The maximum zone-centre phonon frequency without LO shift of PbO (P4/nmm) should come to 402.68 cm⁻¹, give or take 1.00 cm⁻¹. We vary the biaxial strain in the (001) plane and compute the maximum zone-centre phonon frequency without LO shift with rev-vdW-DF2 in VASP 6.6.1. The available settings are -1.5, -1, -0.5 and 0 %. No other settings can be run.

First run: 0 %, giving 395.66 cm⁻¹. The first run used an end setting and gave a value that was too low. Only settings on one side remain. The next is -1 %, which gives 410.54 cm⁻¹. From the last two runs, a straight line hits the target at roughly -0.47 %. At -0.5 %, the closest setting, the result is 402.78 cm⁻¹. This is within the tolerance, so the search ends.